Finding a target maximum zone-centre phonon frequency without LO shift among crystals that contain strontium

The search covers 12 crystals that contain strontium. Target: a maximum zone-centre phonon frequency without LO shift of 502.63 cm⁻¹, within 30.00 cm⁻¹. Each run is one MACE-MPA-0 calculation in MACE for one candidate. We already know the volume per atom of every candidate from earlier calculations. Here they are.

| candidate | structure | volume per atom (Å³) |
|---|---|---|
| Sr2AgIO6 | Fm-3m | 14.75 |
| Sr2InPO6 | P4/mmm | 12.64 |
| Sr2CaWO6 | Pmmn | 14.92 |
| SrMnSn2 | I4/mmm | 28.62 |
| BaSr2Hf3O9 | P4/mmm | 14.42 |
| Sr2TiPbO6 | P4/mmm | 14.00 |
| Sr2Pb2As3Cl3 | Cm | 30.36 |
| Sr3Ta2SnO9 | P4/mmm | 13.65 |
| SrAl2PbO6 | Imm2 | 11.12 |
| Ba3SrTaNbSe9 | P3m1 | 31.89 |
| SrAl2Cu2O6 | I4/mcm | 14.14 |
| SrAu2SnO4 | P-3m1 | 17.75 |

We use a trend from earlier results. In crystals that contain strontium, the maximum zone-centre phonon frequency without LO shift is mostly lower when the volume per atom is larger.

1. First candidate: Sr2InPO6. Result: 1044.41 cm⁻¹.
2. The result is above the target. Next: a crystal with a larger volume per atom, namely SrMnSn2 (28.62 Å³). Result: 171.41 cm⁻¹.
3. Since the result is too low, we choose a crystal with a smaller volume per atom. This is SrAu2SnO4, at 17.75 Å³. Its result is 611.49 cm⁻¹.

Result: no match. By the search rule and the data so far, the volume per atom should lie between 17.75 Å³ and 28.62 Å³. The remaining candidates all fall outside this range. Closest result: SrAu2SnO4, with 611.49 cm⁻¹.